Calculations with PET-MAD-S 1.6, carried out in UPET, are used to find the strain along [010] under uniaxial stress at which NiPd2RuSi4 (Pm) has a transverse strain of 0.187 %, to within 0.030 %. At settings other than -1, -0.5, +0.5 and +1 %, no runs could be done.

Starting at +0.5 %, one obtains -0.136 %. The current result is too low, and a crystal that is stretched in one direction usually shrinks across it. This fixes the side on which the next setting is chosen. At -1 % the calculation gives 0.340 %.

A straight line through the last two runs reaches the target at about -0.52 %. The nearest available setting is -0.5 %, which gives 0.183 %. The result therefore agrees with the target of 0.187 % within the tolerance, and no further run is needed.